The question is at which biaxial strain in the plane normal to [001] the pressure of YN (rock salt) reaches -3.0 GPa, within 0.4 GPa. Calculations with PBE in the unnamed plane-wave code answer it. Runs are available only at the following settings: -2.5, -2, -1.5, -1, +0.5, +1, +1.5, +2, +2.5 and +3 %.

The search starts at -2.5 %. The value there is 6.9 GPa. The result up to now is too high. The relevant fact is that stretching a crystal lowers the pressure in it. This points toward -1.5 %. At -1.5 % the value is 3.9 GPa. A linear estimate from the last two runs puts the target near +0.80 %. The run is made at +1 %, the closest setting. The result is -2.2 GPa. A straight line through the last two runs reaches the target at about +1.33 %. The nearest available setting is +1.5 %. It gives -3.2 GPa. This is close enough to the target. No further runs are needed.